We are looking for a crystal among 12 films that contain germanium with an ionisation energy of 8.42 eV, give or take 0.10 eV. Each candidate is calculated in turn with LDA in GPAW. Earlier calculations give the band gap for each candidate:

| candidate | crystal structure | film | band gap (eV) |
|---|---|---|---|
| CsLiGeCl6(111) | – | 11 Å, Li at the surface | 1.74 |
| Si3Ge2C(11-20) | P3m1 | 3.6 Å | 0.56 |
| Si3GeSnC3(11-20) | P3m1 | 6.7 Å | 0.37 |
| Ge3S2O4(101) | – | 7 Å, S at the surface | 1.04 |
| SiGeSn2(11-20) | R3m | 6.3 Å, H-capped | 1.03 |
| GeSn2C(11-20) | R3m | 5.8 Å | 0.18 |
| GeO2(0001) | P3_221 | 9.4 Å | 2.98 |
| Ge2Sb2Se5(010) | Cm | 5.6 Å | 0.85 |
| Si2Ge3Sn(11-20) | P3m1 | 4.0 Å, H-capped | 2.04 |
| SiGe2Sn(11-20) | P3m1 | 8.2 Å, H-capped | 1.16 |
| GeSnTe2(010) | Cm | 4.3 Å | 0.42 |
| Si2Ge3C(100) | Imm2 | 3.6 Å | 0.81 |

The choice is guided by a trend seen in earlier results for films that contain germanium: the ones with a larger band gap mostly have a higher ionisation energy.

First up is Si3Ge2C(11-20), with an ionisation energy of 5.13 eV.

To bring the value up, we choose a crystal with a larger band gap, namely Si2Ge3Sn(11-20) (2.04 eV). The result is 4.97 eV.

The result for Si2Ge3Sn(11-20) went the wrong way, so the band gap alone does not decide it. We continue with the search. Since that falls short, we go for a larger band gap. GeO2(0001), with a band gap of 2.98 eV, gives 8.38 eV.

So this crystal matches within the tolerance, and the search stops here.